We want the pressure at which Zn2HgSe3 (Immm) has a lattice parameter c of 11.396 Å, to within 0.010 Å. The runs use PBEsol in GPAW 26.7.0. The available settings are 0, 2.5, 5 and 7.5 GPa. There are no runs at any other setting.

First run, at 0 GPa: 11.608 Å.

We know that pressure usually shortens the lattice parameters. With the current value too high, that points to 2.5 GPa, and the run there gives 11.492 Å.

A linear estimate from the last two runs gives about 4.6 GPa. The closest available setting is 5 GPa, and it gives 11.394 Å.

That is within the tolerance, so the search stops here.

Written out in one place, the runs above in the order they were made:

```json
[
  {"pressure (GPa)": 0, "c (Å)": 11.608},
  {"pressure (GPa)": 2.5, "c (Å)": 11.492},
  {"pressure (GPa)": 5, "c (Å)": 11.394}
]
```